The goal is a maximum zone-centre phonon frequency without LO shift of 453 cm⁻¹, within 7 cm⁻¹, found among 12 crystals that contain antimony. The maximum zone-centre phonon frequency without LO shift of each candidate is calculated in turn with GFN1-xTB in tblite 0.8.0. We have the bulk modulus for all candidates from earlier calculations. They are listed here.

```
candidate,structure,bulk modulus (GPa)
Al4SbAsP2,R3m,69.40
AlGa3SbP3,P3m1,68.48
Al2Ga2SbAs3,Cm,60.29
AlGa6Sb2As5,Cm,56.67
B5SbAs2P2,Imm2,151.63
Ga3SbAs3P,Pm,65.70
Al6SbP5,P3m1,70.61
AlGa3SbAs3,Amm2,57.85
In4SbP3,I-42m,63.00
AlGa7Sb2As6,Pm,57.39
Ga4SbAs2P,Amm2,58.93
Al5SbP4,I-4,68.39
```

In earlier results for crystals that contain antimony, the maximum zone-centre phonon frequency without LO shift was mostly higher where the bulk modulus was higher. This helps decide which candidate to try. The search opens with Al2Ga2SbAs3, whose maximum zone-centre phonon frequency without LO shift is 326 cm⁻¹. The result is too low. We move to Al6SbP5, whose bulk modulus is higher at 70.61 GPa, and get 461 cm⁻¹. By a linear estimate, the target needs a bulk modulus of about 70.00 GPa. Among the remaining crystals, Al4SbAsP2 is closest at 69.40 GPa. Its result is 455 cm⁻¹. This is the crystal we were looking for, so the search stops here.